## Searching among point defects in crystals that contain arsenic for a prescribed change in volume per atom

Calculations with GFN1-xTB in tblite are performed on one candidate at a time to find which of 15 point defects in crystals that contain arsenic has a change in volume per atom of 1.409 %, within 0.100 %. Values of the distance to the site's neighbours are available from earlier calculations for all candidates and are collected in the table below.

```
candidate    crystal structure                                                               defect  mean distance to neighbours (Å)
Al3GaAsP3                 Pmm2                                           Sn-doped, cell of 32 atoms                             2.63
Al2Ga2As3P               P-4m2  Ge-doped, +0.5% biaxial strain in the (001) plane, cell of 32 atoms                             2.62
Al3As2P                  I-4m2                                           Ga-doped, cell of 30 atoms                             2.49
GaAlAs2                   P3m1                                           Cd-doped, cell of 36 atoms                             2.69
AlGaAsP                   Pmm2                                                             12.5% Se                             2.54
Ga2InAsP2                I-4m2                                            S-doped, cell of 30 atoms                             2.49
AlIn5AsP5                 P3m1                                           Ga-doped, cell of 48 atoms                             2.48
In6As3P2N                 P3m1                                                             16.7% Ge                             2.68
Ga2AsP                      Cm    Al-doped, +2% biaxial strain in the (010) plane, cell of 32 atoms                             2.40
AlGaInAs3                 P3m1                                           Hg-doped, cell of 24 atoms                             2.62
Al2Ga2BiAs3                 Pm                                            P-doped, cell of 32 atoms                             2.51
In2AsP                   P-4m2                                                             12.5% Pb                             2.68
In5As2P3                  Imm2                                           Pb-doped, cell of 30 atoms                             2.66
BAs                   P6_3/mmc                                           Si-doped, cell of 48 atoms                             1.93
AlGaIn2As4                P3m1                                           Zn-doped, cell of 32 atoms                             2.51
```

Earlier results indicate that, within point defects in crystals that contain arsenic, the change in volume per atom mostly rises with the distance to the site's neighbours: those with a larger distance to the site's neighbours have a larger change in volume per atom. The search was directed on this basis.

The first candidate is Ga-doped Al3As2P, for which a change in volume per atom of 0.542 % is obtained. To raise the result, a crystal with a larger distance to the site's neighbours is selected: Pb-doped In5As2P3 (2.66 Å). Its calculation yields 1.392 %. This crystal meets the target within the tolerance and is thus the one being looked for.